Which of 14 crystals of two elements has a mean nearest-neighbour distance of 2.85 Å, within 0.04 Å? The mean nearest-neighbour distance is calculated with PET-OMat-S+D3(BJ) in UPET 0.3.1, one candidate at a time.

The mean atomic mass of each candidate is already known:

| candidate | mean atomic mass (u) |
|---|---|
| NiO2 (Fd-3m) | 30.23 |
| SrCl2 (Pnnm) | 52.84 |
| SiC (P6_3mc) | 20.05 |
| CdF2 (fluorite) | 50.14 |
| Al2Te3 (Cc) | 87.35 |
| TiS3 (P2_1/m) | 36.01 |
| SrTe (rock salt) | 107.61 |
| CdTe (zinc blende) | 120.00 |
| PbO (P4/nmm) | 111.60 |
| RhSb2 (P2_1/c) | 115.48 |
| Ga2S3 (Cc) | 47.13 |
| BeTe2 (Pa-3) | 88.07 |
| InS (P6_3mc) | 73.44 |
| Bi3Sb5 (R3m) | 154.47 |

Earlier results for crystals of two elements link mean atomic mass and mean nearest-neighbour distance: where the mean atomic mass is higher, the mean nearest-neighbour distance is mostly larger. This rule guides the search. The first calculation, for RhSb2, gives 2.61 Å. The result is too low. Next is Bi3Sb5, whose mean atomic mass is higher at 154.47 u, and it gives 2.96 Å. That lies above the target. Choosing a lower mean atomic mass leads to CdTe, at 120.00 u, which gives 2.83 Å. Its result matches the target of 2.85 Å within the tolerance, and the search stops after three runs.